**Dependence of the effective hole mass of Li2TaNbO6 (R3) on strain along [0001] under uniaxial stress**

Target: an effective hole mass of 1.72 mₑ ± 0.02 mₑ for Li2TaNbO6 (R3). Parameter varied: strain along [0001] under uniaxial stress. Method: PBEsol, ABINIT 10.8.3. Only the settings 0, +1.2, +2.4 and +3.6 % are available for the calculations.

At +2.4 % the first result is 1.80 mₑ. With the result above the target and only one point available, a probe at +1.2 % follows and yields 1.91 mₑ.

A straight line through the last two runs reaches the target at about +3.3 %. The nearest available setting is +3.6 %, which gives 1.72 mₑ. With this result inside the tolerance, the search is concluded.